Using PBEsol in VASP, the maximum zone-centre phonon frequency without LO shift is calculated candidate by candidate until one of the 12 crystals of space group R-3c comes within 30 cm⁻¹ of 811 cm⁻¹.

Listed below is the volume per atom of the candidates, as found in earlier calculations.

| candidate | volume per atom (Å³) |
|---|---|
| LiAsO3 | 11.006 |
| PtPb4O6 | 16.241 |
| Rh2O3 | 10.413 |
| ZnCS3 | 16.713 |
| YAlSe3 | 22.280 |
| SrSnO3 | 13.299 |
| YAlO3 | 10.048 |
| TeO3 | 11.687 |
| InBO3 | 10.515 |
| GaBO3 | 8.619 |
| LaLuO3 | 14.252 |
| ScF3 | 16.245 |

For crystals of space group R-3c, earlier results suggest that the maximum zone-centre phonon frequency without LO shift is mostly lower where the volume per atom is larger. Candidates are chosen with this in mind. First in line is ScF3, with a maximum zone-centre phonon frequency without LO shift of 637 cm⁻¹. With the result too low, SrSnO3 follows, having a smaller volume per atom of 13.299 Å³. It gives 733 cm⁻¹. A straight line through the last two results puts the target at a volume per atom of about 10.905 Å³. Of the remaining candidates, LiAsO3 comes nearest (11.006 Å³), and it gives 881 cm⁻¹. A linear estimate from the last two results gives a volume per atom of about 12.091 Å³. With 11.687 Å³, TeO3 is the closest of the remaining crystals, and it yields 797 cm⁻¹. With this result, the search has found its crystal.